Aim: among 9 crystals of space group P2_1/c, find one with a minimum direct gap of 4.61 eV, within 0.10 eV. Candidates are calculated one by one with HSE06@PBE in GPAW. The structures were relaxed beforehand with r2SCAN, a different method.

The table gives the known mean atomic mass for every candidate.

| candidate | mean atomic mass (u) |
|---|---|
| Na3BN2 | 17.97 |
| GeSe2O6 | 36.29 |
| Sn2O3 | 57.08 |
| RbBSe3 | 66.64 |
| HfO2 | 70.16 |
| BaSnS2 | 80.04 |
| Ge2O3 | 38.65 |
| Pb2O3 | 92.48 |
| AuTeI | 150.49 |

The choice is guided by earlier results for crystals of space group P2_1/c: a higher mean atomic mass has mostly come with a smaller minimum direct gap.

The search starts with GeSe2O6, which gives 5.75 eV.

The result is too high. Next comes RbBSe3, whose mean atomic mass is higher (66.64 u). It gives 2.65 eV.

A straight line through the last two results puts the target at a mean atomic mass of about 47.45 u. Of those left, Ge2O3 comes nearest (38.65 u) and gives 2.90 eV.

Outcome: none. By the search rule and the results so far, the mean atomic mass should lie between 36.29 u and 38.65 u. No remaining candidate has a mean atomic mass in that interval. The nearest value came from GeSe2O6 (5.75 eV).